# Targeting a specified minimum direct gap in KLiSe (P4/nmm) through control of biaxial strain in the (110) plane

The aim is to find the biaxial strain in the (110) plane at which the minimum direct gap of KLiSe (P4/nmm) reaches 2.492 eV, within 0.008 eV. This is determined by a series of PBEsol calculations in GPAW. Within this study, a crystal can be evaluated at -0.75, 0, +0.75 and +1.5 % only.

A first calculation is made at 0 % and returns 2.619 eV. This is above the target, and a single run does not show in which direction to move. A second run is therefore made at +1.5 %, giving 2.495 eV. The target of 2.492 eV is thereby met within the tolerance, and the search stops here.